For LaAgSO (P3m1), the task is to locate the strain along [1-100] under uniaxial stress that gives a mean nearest-neighbour distance of 2.374 Å, with a tolerance of 0.001 Å. The runs are done with PBEsol in the unnamed plane-wave code. Runs exist for 0, +1.2, +2.4 and +3.6 % and for no other settings, so the question has to be answered on this grid.

The first run, at 0 %, gives 2.393 Å. Since the first run, made at the end of the range, gave a value that was too high, every setting that could lower it lies on the same side. We take +2.4 % next and find 2.380 Å. From a straight line through the two latest points, the target should lie near +3.5 %. The closest setting available, +3.6 %, yields 2.375 Å. This is within the tolerance of the target, so the search ends here.